Among 9 crystals of space group R3c that contain oxygen, one with a formation energy of -2.291 eV/atom, to within 0.040 eV/atom, is sought. Each candidate is calculated in turn with RPA@r2SCAN in VASP. Structures used here come from an earlier relaxation with r2SCAN.

The mean atomic mass is already known for each candidate:

```
candidate  mean atomic mass (u)
YGaO3                        41
CaTiO3                       27
AlGaO3                       29
VGaO3                        34
ZnGeO3                       37
ZnSiO3                       28
ScAlO3                       24
MgTiO3                       24
AlBiO3                       57
```

Among crystals of space group R3c that contain oxygen, a higher mean atomic mass has mostly gone with a higher formation energy in earlier results. The search uses this to pick the next candidate.

The search starts with MgTiO3, which gives -3.174 eV/atom. Too low, so the search moves to a higher mean atomic mass. YGaO3, with 41 u, gives -2.994 eV/atom. The result falls short of the target. AlBiO3, whose mean atomic mass is higher at 57 u, follows and gives -2.328 eV/atom. The crystal matches the target of -2.291 eV/atom. The search ends after three runs.